### Crystals of space group Cm screened for Young's modulus

The task is to find, among 11 crystals of space group Cm, one with a Young's modulus of 36 GPa, within 4 GPa. Candidates are calculated one by one with PET-MAD-S 1.6 in UPET. The table lists the mean nearest-neighbour distance of each candidate from earlier calculations.

| candidate | mean nearest-neighbour distance (Å) |
|---|---|
| Mg2Cd4Te5S | 2.691 |
| Si5Pb3 | 2.527 |
| Al5InAs3P3 | 2.412 |
| B6AsP5 | 1.967 |
| Ga2InSb2As | 2.568 |
| Al2InBi2As | 2.606 |
| Si7Pb9 | 2.647 |
| Au4Pb2SbP3 | 2.454 |
| Hg4Te2SeS | 2.668 |
| Ga2InAsN2 | 2.073 |
| ZnHg2Te2S | 2.526 |

Earlier work on crystals of space group Cm links mean nearest-neighbour distance to Young's modulus. A larger mean nearest-neighbour distance mostly comes with a lower Young's modulus. The choice of candidates follows this.

The first candidate is Si7Pb9. Its Young's modulus comes out at 53 GPa. Too high. Next comes Mg2Cd4Te5S, whose mean nearest-neighbour distance is larger at 2.691 Å. Its result is 39 GPa. Its result meets the target of 36 GPa. This crystal is the answer.